This example shows how to search 12 crystals that contain arsenic for a band gap of 1.743 eV, to within 0.090 eV, by calculating the band gap of one candidate at a time with HSE06 in VASP. A separate method, PBE, was used to relax the crystal structures before these calculations were run.

The mean atomic mass is already known for all the candidates. It is listed below.

| candidate | structure | mean atomic mass (u) |
|---|---|---|
| Tl2SnAs2S6 | P-3 | 79.1 |
| Al6SbAs3P2 | Cm | 47.5 |
| Al6As5P | P31m | 47.3 |
| GaSb7As4P4 | Pmm2 | 84.1 |
| SrAgAs | P6_3/mmc | 90.1 |
| Al3As2P | Cmc2_1 | 43.6 |
| NaLaAsI | P4/mmm | 90.9 |
| Ga2AsP | P-4m2 | 61.3 |
| Al6SbAs4P | Cm | 51.2 |
| BiSbAs2O10 | P-1 | 45.8 |
| Al2AsP | P2_1/m | 40.0 |
| Al2AsP | C2 | 40.0 |

Earlier results for crystals that contain arsenic show that those with a higher mean atomic mass mostly have a smaller band gap. We use this to guide our choice.

First, BiSbAs2O10: the calculation gives 2.476 eV. Since the value is too high, we look for a higher mean atomic mass. Ga2AsP has 61.3 u, and its result is 1.703 eV. That is close enough to the target of 1.743 eV, so the search ends with this crystal.